**Finding the share of W replaced by Mo that gives WSe3 (P4/ncc) the wanted lattice parameter a**

The question is at which share of W replaced by Mo the lattice parameter a of WSe3 (P4/ncc) reaches 6.192 Å, within 0.001 Å. I answered it with PBE+D3(BJ) calculations in the unnamed plane-wave code. Only 0, 25, 50, 75 and 100 % are available as settings for the runs, so intermediate values can't be checked directly.

Starting at 25 %, the result is 6.196 Å. That's too high, and from one run there's no telling which way to go, so the second run is at 50 %. It gives 6.190 Å. No setting hits the target here. 25 % and 50 % are neighbours, and 6.192 Å lies between their results, but neither lands within the tolerance. The closest is 50 %, with 6.190 Å. A straight line between the two results reaches 6.192 Å at about 42 %.